This section searches 10 crystals that contain silicon for a maximum zone-centre phonon frequency without LO shift of 762.3 cm⁻¹, with a tolerance of 20.0 cm⁻¹. The maximum zone-centre phonon frequency without LO shift is calculated for each candidate in turn, with PET-OMat-S in UPET.

The following values of mean nearest-neighbour distance come from earlier calculations on the candidates.

```
candidate          mean nearest-neighbour distance (Å)
Pt2Ir2SiGe (P3m1)                                2.477
Pd4SiGe (P4/mmm)                                 2.491
NbPdW2Si5 (Cm)                                   2.611
GdScSi2 (Amm2)                                   2.674
CoPdRuSi6 (P3m1)                                 2.368
LiCuSi2B2 (P-3m1)                                2.217
Si7C3 (I-4m2)                                    2.098
Si7Ge8Sn (Pm)                                    2.431
ZrCoNiSi2 (I-4m2)                                2.388
HfCoIrSi2 (Cmme)                                 2.406
```

The choice is guided by a trend seen in earlier results for crystals that contain silicon: those with a larger mean nearest-neighbour distance mostly show a lower maximum zone-centre phonon frequency without LO shift.

The first candidate is NbPdW2Si5, with a maximum zone-centre phonon frequency without LO shift of 400.9 cm⁻¹. Since the value is too low, the search turns to a smaller mean nearest-neighbour distance, choosing LiCuSi2B2 (2.217 Å). It gives 772.6 cm⁻¹. With this result the target is met, and the search among the crystals is complete.